Which of 9 crystals of three elements has an elastic constant C33 of 234.0 GPa, within 10.0 GPa? We answer this by calculating the elastic constant C33 with optB88-vdW in CP2K, one candidate after the other. Earlier calculations have already provided the volume per atom of these candidates. They are listed here.

| candidate | volume per atom (Å³) |
|---|---|
| Pt2NCl (P-4m2) | 15.9 |
| HfTiC2 (P4/mmm) | 11.5 |
| SrSiN2 (P4/nmm) | 12.9 |
| Hf2CN4 (P-3m1) | 12.3 |
| LiAgCl2 (R3m) | 23.8 |
| AlGaBi2 (P3m1) | 33.7 |
| Hf3Te5Se (R3) | 30.9 |
| ZrTiS4 (P-3m1) | 21.1 |
| HfTiS4 (P-3m1) | 20.8 |

Among crystals of three elements, a larger volume per atom has mostly gone with a lower elastic constant C33 in earlier results, and the search uses this to choose the next candidate.

Our first calculation, for ZrTiS4, gives an elastic constant C33 of 45.7 GPa.

That is too low, so the next candidate has a smaller volume per atom: Hf2CN4, with 12.3 Å³. It gives 334.0 GPa.

A linear estimate based on the last two results points to a volume per atom of about 15.4 Å³. The nearest candidate still available is Pt2NCl, with 15.9 Å³. It gives 231.9 GPa.

Since this matches 234.0 GPa within the tolerance, the search ends with this crystal.